Here the question is which of 12 crystals that contain tin gives a density of 8.56 g/cm³. A deviation of 0.20 g/cm³ is allowed. The density is calculated candidate by candidate, using PET-OMat-S in UPET. The table lists the mean atomic mass of each candidate. These values are already known.

| candidate | structure | mean atomic mass (u) |
|---|---|---|
| CaCoNiSn2 | I-4m2 | 79.02 |
| SnPb4Te5 | R-3m | 158.55 |
| Ag3Sn | Pmmn | 110.58 |
| CuSnF6 | R-3 | 37.03 |
| Sn3PbSeS3 | P4/mmm | 92.31 |
| CsSnI3 | P4/mbm | 126.46 |
| Si4SnC5 | I-4m2 | 29.11 |
| SnBi | I-4m2 | 163.84 |
| Si3SnO8 | Immm | 27.58 |
| Si2Sn | Cm | 58.29 |
| GeSn7 | P-43m | 112.95 |
| V2SiSnH2 | Pmm2 | 41.78 |

Earlier results cover crystals that contain tin. In them, the density is mostly higher where the mean atomic mass is higher. This helps decide which candidate to try.

The search begins with SnPb4Te5. The density is 7.52 g/cm³.

That is too low. So the next crystal should have a higher mean atomic mass. The choice is SnBi, with a mean atomic mass of 163.84 u. It gives 8.57 g/cm³.

The search ends here. This crystal is the one sought.